Solution: a crystal among crystals of two elements with a set transverse speed of sound

Which of 11 crystals of two elements has a transverse speed of sound of 2.351 km/s, within 0.200 km/s? The transverse speed of sound is calculated with MACE-MPA-0 in MACE 0.3.16, one candidate at a time.

For each candidate the mean nearest-neighbour distance is already known from earlier calculations:

| candidate | structure | mean nearest-neighbour distance (Å) |
|---|---|---|
| Li2O | antifluorite | 2.02 |
| InAu2 | I4/mmm | 2.84 |
| WO3 | P6/mmm | 1.93 |
| PtRu7 | P-6m2 | 2.65 |
| ZrPt8 | I4/mmm | 2.82 |
| BP | zinc blende | 1.96 |
| Ca3Cd8 | Im-3m | 3.09 |
| Zr3Al | Cu3Au type | 3.10 |
| SrCa3 | Cu3Au type | 4.01 |
| LaPb3 | Cu3Au type | 3.51 |
| CuRu | P4/mmm | 2.59 |

For crystals of two elements, earlier results show that mean nearest-neighbour distance and transverse speed of sound mostly move in opposite directions: a larger mean nearest-neighbour distance usually means a lower transverse speed of sound. The choice follows from this. We begin with Ca3Cd8. Its transverse speed of sound comes out as 1.639 km/s. Too low. A smaller mean nearest-neighbour distance should help, so the next candidate is ZrPt8, with a mean nearest-neighbour distance of 2.82 Å. It gives 1.980 km/s. The linear estimate from the last two results is a mean nearest-neighbour distance of about 2.53 Å. Of the crystals left, CuRu, at 2.59 Å, is nearest, and it gives 2.396 km/s. No further crystals need to be checked, since this one is within the tolerance of the target.